Finding one of the oxygen-doped crystals that contain chlorine with the wanted change in volume per atom

Our aim was to identify, among 8 oxygen-doped crystals that contain chlorine, a crystal with a change in volume per atom of -1.869 % to within 0.060 %. Each candidate's change in volume per atom was calculated in turn with PBEsol in the unnamed plane-wave code. The table below lists the distance to the site's neighbours of the candidates, taken from calculations carried out earlier.

```json
[
  {"candidate": "KCl", "crystal structure": "Immm", "defect": "O-doped, −1% biaxial strain in the (110) plane, cell of 32 atoms", "mean distance to neighbours (Å)": 2.95},
  {"candidate": "PbClF", "crystal structure": "Pmmn", "defect": "O-doped, −2% biaxial strain in the (100) plane, cell of 24 atoms", "mean distance to neighbours (Å)": 2.39},
  {"candidate": "Rb2MnCl6", "crystal structure": "Fm-3m", "defect": "O-doped, cell of 36 atoms", "mean distance to neighbours (Å)": 1.60},
  {"candidate": "CsHClF", "crystal structure": "Ima2", "defect": "O-doped, cell of 32 atoms", "mean distance to neighbours (Å)": 1.03},
  {"candidate": "K4Br3Cl", "crystal structure": "Im-3m", "defect": "O-doped, cell of 32 atoms", "mean distance to neighbours (Å)": 3.21},
  {"candidate": "Sc7Cl10", "crystal structure": "C2/m", "defect": "O-doped, cell of 34 atoms", "mean distance to neighbours (Å)": 1.98},
  {"candidate": "Li5NCl2", "crystal structure": "R-3m", "defect": "O-doped, cell of 32 atoms", "mean distance to neighbours (Å)": 2.10},
  {"candidate": "Ca2NCl", "crystal structure": "R-3m", "defect": "O-doped, cell of 28 atoms", "mean distance to neighbours (Å)": 2.45}
]
```

Within oxygen-doped crystals that contain chlorine, earlier results show the distance to the site's neighbours and the change in volume per atom moving in opposite directions for the most part, with a larger distance to the site's neighbours mostly meaning a smaller change in volume per atom, and this informed the order of the search.

A first calculation, for O-doped Li5NCl2, yielded a change in volume per atom of 0.212 %. Since the value lay above the target, the next candidate was O-doped KCl, which has a larger distance to the site's neighbours of 2.95 Å, and its calculation returned -1.149 %. That was higher than wanted, so the search continued with O-doped K4Br3Cl, which has a larger distance to the site's neighbours at 3.21 Å. Its result was -2.042 %. After three runs, the search closes without finding the crystal it was looking for. The rule behind the search, applied to the results so far, calls for a distance to the site's neighbours between 2.95 Å and 3.21 Å, but no candidate that remains untried lies within those bounds. Of the crystals computed, O-doped K4Br3Cl came closest, with -2.042 %.